The aim is to find the share of Sb replaced by As at which GaSb (zinc blende) has a maximum zone-centre vibration frequency of 231.4 cm⁻¹ (within 2.0 cm⁻¹), using PBEsol calculations carried out with VASP. At 0, 25, 50, 75 and 100 %, and at no other setting, runs could be performed.

Starting at 75 %, the calculation yields 250.1 cm⁻¹. A second run at 25 % is needed, since the first value lies above the target and says nothing about the direction. It returns 230.2 cm⁻¹. Since this is within the tolerance, no further runs are needed, and the search is complete after two runs.